Which of 11 crystals that contain boron had a band gap of 0.85 eV, within 0.06 eV? To find out, we calculated the band gap of one candidate at a time, using SCAN in VASP. The structures used here came from an earlier relaxation with r2SCAN. Before starting, we collected the known mean atomic mass of each candidate in a table.

| candidate | structure | mean atomic mass (u) |
|---|---|---|
| VBO3 | R-3c | 21.95 |
| AlB5O | C2/m | 13.86 |
| VWBC | Amm2 | 64.40 |
| AlInB2P4 | Amm2 | 35.91 |
| MnB2 | P6/mmm | 25.52 |
| Al2InBN4 | P3m1 | 29.45 |
| B6P | R-3m | 13.69 |
| InBN2 | Cm | 38.41 |
| WB | I4_1/amd | 97.33 |
| Nb3BC | Pmc2_1 | 60.31 |
| AlBP2 | P3m1 | 24.93 |

Our choice was guided by earlier results for crystals that contain boron. In those, a higher mean atomic mass had mostly come with a smaller band gap.

The search started with B6P. The calculation gave 2.69 eV. Too high. We moved to a crystal with a higher mean atomic mass and chose VWBC, at 64.40 u. Its result was 0.00 eV. We drew a straight line through the last two results. It reached the target at a mean atomic mass of about 48.38 u, so we took InBN2, the closest remaining candidate at 38.41 u. It gave 0.26 eV. Since the value was too low, the next candidate needed a lower mean atomic mass. We took VBO3 (21.95 u), which gave 0.59 eV. Too low. We moved to a crystal with a lower mean atomic mass and chose AlB5O, at 13.86 u. Its result was 0.89 eV. Since this matched the target of 0.85 eV closely enough, we had found the crystal we wanted.